The question is which of 10 films that contain zinc has an electron affinity of 2.63 eV, to within 0.07 eV. To answer it, we calculate the electron affinity candidate by candidate, using WC in SIESTA 5.4.2.

Earlier calculations give us the mean nearest-neighbour distance of every candidate, listed here:

| candidate | crystal structure | film | mean nearest-neighbour distance (Å) |
|---|---|---|---|
| ZnCdTeSe(11-20) | R3m | 4.4 Å | 2.507 |
| NaZnSb(100) | P4/nmm | 4.4 Å | 2.771 |
| ZnHgF4(100) | – | 10 Å, F at the surface | 2.063 |
| CdZnS2(11-20) | R3m | 8.0 Å | 2.351 |
| Zn2TeS(11-20) | R3m | 8.1 Å | 2.390 |
| Mg3ZnCd2O6(100) | – | 13 Å, Cd at the surface | 2.106 |
| ZnO(10-10) | – | 11 Å, Zn at the surface | 1.932 |
| Mg2Zn2SeS3(11-20) | P3m1 | 9.8 Å | 2.367 |
| ZnS(10-10) | wurtzite | 6.6 Å | 2.270 |
| MgZn2N2(11-20) | P-3m1 | 6.6 Å | 1.901 |

Earlier results for films that contain zinc show that those with a larger mean nearest-neighbour distance mostly have a smaller electron affinity. We use this to guide our choice.

First we calculate ZnS(10-10) and get an electron affinity of 3.36 eV.

Since the result is too high, the next candidate should have a larger mean nearest-neighbour distance. We take ZnCdTeSe(11-20) (2.507 Å) and get 3.23 eV.

To bring the value down, we go to a crystal with a larger mean nearest-neighbour distance: NaZnSb(100), at 2.771 Å. This gives 2.64 eV.

That is the crystal we wanted. The search ends here.